**Searching crystals of space group P6_3/mmc for a crystal with a given minimum direct gap**

The search covers 10 crystals of space group P6_3/mmc and stops at one whose minimum direct gap is 2.40 eV, within 0.20 eV. Calculations use HSEsol in VASP, one candidate per run. A prior relaxation with PBE provided the crystal structures for these calculations. The known mean atomic mass of the candidates is as follows.

```
candidate,mean atomic mass (u)
BaZrS3,64.95
ScInO3,41.55
AgBiO2,87.21
LaAlO3,42.78
BaHfS3,82.40
GaInO3,46.51
SiO2,20.03
NaBiO2,65.99
CaGa2P2,48.29
C,12.01
```

Among crystals of space group P6_3/mmc, a higher mean atomic mass mostly goes with a smaller minimum direct gap, according to earlier results. This guides the choice of candidates.

First calculated is C. Its minimum direct gap comes out as 6.28 eV.

The result is too high, so the next candidate has a higher mean atomic mass: CaGa2P2, with 48.29 u. It gives 1.37 eV.

The linear estimate from the last two results is a mean atomic mass of about 40.68 u. The closest remaining candidate is ScInO3, with 41.55 u. It gives 3.60 eV.

The last two results define a straight line that meets the target at a mean atomic mass of about 45.18 u. The nearest remaining candidate, GaInO3 at 46.51 u, yields 3.05 eV.

The search ends without a match. Based on the results so far and the rule that guided the search, the wanted crystal should have a mean atomic mass between 46.51 u and 48.29 u, but none of the untried candidates falls in this range. The closest result came from GaInO3, with 3.05 eV.